**Searching crystals that contain selenium for a crystal with a chosen transverse speed of sound**

Among 13 crystals that contain selenium, the search looks for one whose transverse speed of sound comes to 1.73 km/s, give or take 0.05 km/s, calculating candidates one by one with PET-OMAD-S in UPET 0.3.1.

What earlier calculations tell us about the volume per atom of the candidates is summarised in this table.

```
candidate       structure  volume per atom (Å³)
Zn2Sn2TeSe3        P4/mmm                 23.45
La3YSe4             Pm-3m                 26.27
BaZrSe3              Pnma                 26.59
Sc2SeS             P4/mmm                 18.35
Zn3SeS2              Imm2                 20.21
Hg5SeS4             I-4m2                 25.99
GaCuSiSe4             I-4                 22.58
GaInCu2Se4            I-4                 22.77
KNaSe        half-Heusler                 31.70
TlBiSe2              R-3m                 28.62
Ga2Tl2Te3Se          Cmmm                 28.51
Ga2CuPSeS          C222_1                 19.89
BeAg2SnSe4          I-42m                 23.77
```

Past results for crystals that contain selenium suggest that a larger volume per atom mostly comes with a lower transverse speed of sound. The search leans on that tendency when picking candidates.

First in line is Zn2Sn2TeSe3, with a calculated transverse speed of sound of 2.00 km/s.

The value lies above the target. A larger volume per atom is needed, and La3YSe4, with 26.27 Å³, gives 1.70 km/s.

With that, the target of 1.73 km/s is met within the tolerance, and the search has found its crystal after two runs.